Calculations with PET-MAD-S 1.6 in UPET locate the pressure that brings the lattice parameter a of TaNbC2 (P-6) to 5.3364 Å, within 0.0030 Å. Values exist only at 0, 2, 4 and 8 GPa, with no intermediate settings.

Initially, at 2 GPa, the value is 5.3238 Å.

The result is too low, and because pressure usually shortens the lattice parameters, the correction points toward 0 GPa. The run there gives 5.3383 Å. The target of 5.3364 Å is thus met within the tolerance.